Calculations with HSE06@PBE in GPAW 26.7.0 were run on one candidate at a time to find which of 10 crystals that contain tin had a minimum direct gap of 0.9 eV, within 0.2 eV. Structural relaxation had been done earlier with PBEsol, and those structures were used as input.

The table below gives the known mean atomic mass of each candidate.

| candidate | mean atomic mass (u) |
|---|---|
| Mg4SiSnO8 (F-43m) | 26.6 |
| SnSiO3 (R-3) | 39.0 |
| Ba3Hf2SnO9 (P-3m1) | 68.8 |
| SrSnO2 (P2_1/m) | 59.6 |
| GeSnO3 (cubic perovskite) | 47.9 |
| Si3Ge6Sn (Cm) | 63.9 |
| SiSn3O8 (P2/m) | 42.7 |
| SnSiO4 (C2/c) | 35.1 |
| Hf2Sn2SeS7 (Cm) | 74.8 |
| Ca2ZrSnO6 (Fm-3m) | 38.6 |

For crystals that contain tin, earlier results indicated that minimum direct gap mostly fell as mean atomic mass rose, with a higher mean atomic mass giving a smaller minimum direct gap. Candidates were chosen accordingly.

1. Ca2ZrSnO6 was calculated first and gave 5.4 eV.
2. The result was above the target, so the next candidate had a higher mean atomic mass. This was Hf2Sn2SeS7 (74.8 u), which gave 0.9 eV.

The tolerance was met with this crystal, and the search ended.